The task is to find which of 10 crystals of space group R3m has a volume per atom of 26.685 Å³, to within 0.500 Å³. We work through the candidates one by one. The calculations use PBE+D3(BJ) in the unnamed code.

Below is the known mean atomic mass for each candidate.

```
candidate	mean atomic mass (u)
LiYI2F2	64.6
CuHClF	29.8
HgPbTeSe	153.6
NbSeS	68.0
TiGePTe2	81.3
Zn2PBr	60.4
BiPTe2Se	114.8
Na2Ga2TeSe3	68.7
MoSeS	69.0
Bi3SbTe3Se3	136.8
```

Earlier results for crystals of space group R3m show a trend. Those with a higher mean atomic mass mostly have a larger volume per atom. I used this to choose the next candidate.

1. First we calculate HgPbTeSe. It gives 35.309 Å³.
2. The value is too high, so the next crystal needs a lower mean atomic mass. We try TiGePTe2 (81.3 u) and get 22.204 Å³.
3. From the last two results, a straight line suggests a mean atomic mass near 106.0 u. We take BiPTe2Se, whose mean atomic mass is 114.8 u. The result is 27.064 Å³.

The value is close enough to 26.685 Å³. This crystal is the answer.